The aim was to find which of 12 crystals of three elements had a volume per atom of 10.52 Å³, within 0.50 Å³. The volume per atom was calculated for one candidate at a time with PBE in SIESTA.

For all candidates, the mean atomic mass was known beforehand:

```
candidate	structure	mean atomic mass (u)
HfWO5	Pmn2_1	63
CaAl2Ge2	P-3m1	48
YSc4N5	R-3m	34
ZnCdO2	R3m	52
ZrTi3Se8	Cmmm	72
ScTiN2	Pmmn	30
Cs6Br4O	R-3c	103
Zr2Si3C5	R3m	33
AlGa2N3	P3m1	35
Nb2VSn	Ama2	89
Ti4Ge3C	Pm	53
SrSnO3	Imma	51
```

The choice of candidates followed a trend seen in earlier results for crystals of three elements: where the mean atomic mass was higher, the volume per atom was mostly larger as well.

The search began with Zr2Si3C5, which gave 12.94 Å³.

Too high. A lower mean atomic mass was sought, and ScTiN2, at 30 u, gave 10.47 Å³.

It matched 10.52 Å³ within the tolerance, which identified it as the crystal looked for. The search took two runs.